The task is to find the pressure that brings the density of GeSnO3 (Amm2) to 5.97 g/cm³. A deviation of up to 0.02 g/cm³ is accepted. We use PBE in GPAW 26.7.0. The calculations can be done at 0, 2.5, 5 and 7.5 GPa only.

First, a run at 0 GPa. It gives 5.78 g/cm³. The current result is too low. Because pressure raises the density, the search turned to 5 GPa, which gave 6.02 g/cm³.

Since the target lies between the results at 0 GPa and 5 GPa, we choose 2.5 GPa. This gives 5.90 g/cm³. Two neighbouring settings, 2.5 GPa and 5 GPa, bracket the target of 5.97 g/cm³. Their results both fall outside the tolerance. No other settings lie between them. The best is 5 GPa, with 6.02 g/cm³. Interpolating in a straight line gives about 4.0 GPa.